## Finding the biaxial strain in the plane normal to [111] that gives Al (fcc) a desired volume per atom

Here the question is at which biaxial strain in the plane normal to [111] the volume per atom of Al (fcc) comes to 15.46 Å³ (within 0.03 Å³). Calculations with LDA in the unnamed code provide the answer. Runs are available at -2.5, -2.08, -1.25, -0.83, 0, +0.42, +0.83, +1.25, +1.67 and +2.5 % and at no other settings.

The first run, at 0 %, gives 15.81 Å³. The value so far is too high. Since stretching a crystal usually gives it more volume, the next run moved to −0.83 %, which gave 15.68 Å³. From a straight line through the last pair of results, the target should be reached near −2.23 %. The nearest setting available to us is −2.08 %, and it yields 15.46 Å³. That result lies within the tolerance, and no further runs were needed. The search took three runs in total.